A crystal with a chosen band gap among crystals that contain oxygen

We look for a crystal among 16 crystals that contain oxygen with a band gap of 2.7 eV. A result within 0.1 eV counts. Each candidate is calculated on its own with PBE in VASP. Earlier calculations give the formation energy for each candidate. They are listed in the table below.

```
candidate       structure  formation energy (eV/atom)
HfMoO5             Pmn2_1                       -2.54
Bi6Sb2AsPCl2O8         P1                       -0.94
YCrO3                R-3c                       -2.77
YMg2PO6                Cc                       -2.56
RuSnPb2O6          P4/mmm                       -1.12
Sc2O3                Pbcn                       -3.48
TiTa2RuO8            P2/m                       -2.41
WSeO2              P4/mmm                       -1.38
Cd2CuGeO4              Cm                       -0.85
BaNaHfBiO6       P4_2/mmc                       -2.23
RuO2                 Pa-3                       -0.98
ScAlO3                R3m                       -3.25
ReMoO6             P2_1/m                       -1.77
Sn2Pb4Sb2O13         Imm2                       -1.48
MgZnSi4O10           Amm2                       -2.39
Mg4Sb2O9            P-3c1                       -2.18
```

I used a trend from earlier results for crystals that contain oxygen. In these, a higher formation energy mostly comes with a smaller band gap.

The search begins with RuSnPb2O6. Its band gap is 0.0 eV. That value is too low. We move to a lower formation energy and take YMg2PO6, whose formation energy is -2.56 eV/atom. The result is 3.7 eV. From the last two results, a straight line suggests a formation energy near -2.17 eV/atom. We take Mg4Sb2O9, whose formation energy is -2.18 eV/atom. The result is 2.7 eV. This result is within the tolerance, so the search is over. This is the crystal we wanted.